Our question: at what biaxial strain in the (001) plane does the band gap of SnO2 (rutile) reach 0.61 eV, within 0.02 eV? We answer it with PBE calculations in FLEUR. Our choice is limited to -3, -1.5, 0, +1.5 and +3 %. Any other setting is outside what we can compute.

The first run is at 0 %. It gives 0.71 eV. We are too high, and one point says nothing about the slope. Next we run at -3 %, and get 0.98 eV. A linear estimate from the last two runs puts the target near +1.1 %. We take the closest setting we have, +1.5 %. The result is 0.60 eV. That meets the tolerance. No further runs are needed.